The aim is to establish the thickness of a film with (110) faces for which the mean nearest-neighbour distance of Si2N2O (Cmc2_1) lies within 0.001 Å of 1.652 Å. To this end, runs at several settings were made with LDA in VASP 6.6.1. It should be understood that results can be obtained solely at 4.7, 9.3, 14 and 18.7 Å.

Starting at 4.7 Å, one obtains 1.630 Å. The next run uses 9.3 Å and gives 1.647 Å. It was chosen because the first run, at a setting at one end of the range, had given a value that was too low, which left only settings on one side. The previous step was in the correct direction but insufficient. Continuing to 18.7 Å gives 1.655 Å. Since the results at 9.3 Å and 18.7 Å lie on either side of the target, a setting between them, 14 Å, is chosen next. The value obtained is 1.652 Å. It agrees with the target of 1.652 Å within the tolerance, which concludes the search.